Finding a crystal with a chosen mean nearest-neighbour distance among crystals of space group P4/mmm

In this example we had 9 crystals of space group P4/mmm and wanted to find one with a mean nearest-neighbour distance of 2.139 Å, within 0.020 Å. We calculated the mean nearest-neighbour distance with SevenNet-l3i5 in SevenNet, one candidate at a time. Before starting, we collected the known mean atomic mass of each candidate in a table.

<table>
<tr><th>candidate</th><th>mean atomic mass (u)</th></tr>
<tr><td>LuYAl2O6</td><td>41.4</td></tr>
<tr><td>Sr2HfTiO6</td><td>49.8</td></tr>
<tr><td>VWN2</td><td>65.7</td></tr>
<tr><td>KScHf2O6</td><td>53.7</td></tr>
<tr><td>Sr3Fe2CuO6</td><td>44.5</td></tr>
<tr><td>Lu2YBiO6</td><td>74.4</td></tr>
<tr><td>VCrN2</td><td>32.7</td></tr>
<tr><td>CuRu2</td><td>88.6</td></tr>
<tr><td>Sr2TiNbSe6</td><td>79.0</td></tr>
</table>

From earlier results we knew that, for crystals of space group P4/mmm, the mean nearest-neighbour distance mostly rose with the mean atomic mass. So when we needed a larger mean nearest-neighbour distance, we looked at candidates with a higher mean atomic mass. The search started with Lu2YBiO6. The calculation gave 2.256 Å. This was too high, so next we chose a crystal with a lower mean atomic mass: VWN2, whose mean atomic mass is 65.7 u. It gave 2.127 Å. Its result fell within the tolerance of the target, and we ended the search after two runs.